# What pressure gives RuO4 (C2/c) the density we are after

Our target is a density of 4.0 g/cm³ for RuO4 (C2/c), within 0.1 g/cm³, and the setting to vary is the pressure. Each run is a rev-vdW-DF2 calculation in VASP 6.6.1. The choice is limited, as the calculations can be carried out only at 0, 2, 4 and 6 GPa.

We begin at 4 GPa, which yields 4.3 g/cm³.

Because pressure raises the density, a value that is too high points towards 2 GPa. Running that setting yields 4.0 g/cm³. The result is within the tolerance, so the search finishes after two runs.